Crystals of space group Pm: looking for a suitable lattice parameter b

I looked for one of 8 crystals of space group Pm with a lattice parameter b of 3.64 Å within 0.02 Å, calculating the candidates one by one with MS2 in VASP. The table below lists each candidate together with its mean atomic mass, known beforehand.

```
candidate	mean atomic mass (u)
Rb2Y2S3O	58
Si5SnN8	27
Al3GaSb2As2	68
Bi4Se4I3Br	134
Ge5Pb3	123
K2Y2S3O	46
Cs2Y2S3O	69
Si3Ge5	56
```

Among crystals of space group Pm, a higher mean atomic mass usually goes with a larger lattice parameter b, at least in earlier results. That steered which candidates I picked.

First up was Bi4Se4I3Br, at 4.17 Å. Too high, so I moved to a crystal with a lower mean atomic mass, namely Cs2Y2S3O (69 u), which gave 3.93 Å. That is too high, so the next candidate had a lower mean atomic mass: K2Y2S3O, at 46 u. It gave 3.88 Å. Being above the target, this pointed towards a lower mean atomic mass, so I took Si5SnN8 next, with a mean atomic mass of 27 u, and got 2.98 Å. I've come to the end of the search without finding a match. Going by the results so far and the rule we've been searching by, the crystal we want should have a mean atomic mass between 27 u and 46 u, but none of the candidates I haven't yet tried falls in that range. Over four runs in all, the nearest I got was K2Y2S3O, at 3.88 Å.